Among 14 crystals that contain tin, one with a band gap of 2.951 eV, within 0.090 eV, was sought. The band gap was calculated for one candidate at a time with GPAW 26.7.0 at the PW91 level. Prior to these calculations, the structures were relaxed with PBEsol.

The table below gives the previously known mean atomic mass of each candidate.

| candidate | structure | mean atomic mass (u) |
|---|---|---|
| Sn3P4 | P6_3/m | 69 |
| SnO2 | I4_1/amd | 50 |
| Ge2SnPb3 | P3m1 | 148 |
| ZrHfGeSnO8 | Pm | 49 |
| Ag3Au5Sn8 | P-3m1 | 141 |
| SrSnO3 | Imma | 51 |
| Ba2TaSnO6 | Fm-3m | 67 |
| MgCdSnO3 | P3m1 | 51 |
| TiSnO4 | Pmmm | 38 |
| SiGeSnO6 | P2 | 35 |
| Si2GeSnO8 | Pmmm | 31 |
| SiGeSnPb | Pmm2 | 107 |
| SnPbO3 | P4mm | 75 |
| GeSn3O8 | P-4m2 | 46 |

Earlier results for crystals that contain tin show that those with a higher mean atomic mass mostly have a smaller band gap. This is used to guide the choice of candidates.

SiGeSnPb was calculated first, yielding a band gap of 0.000 eV. A result below the target was obtained, so SiGeSnO6 was selected, having a lower mean atomic mass of 35 u. The calculation gave 2.964 eV. This crystal is therefore the one that was sought, and the search is ended.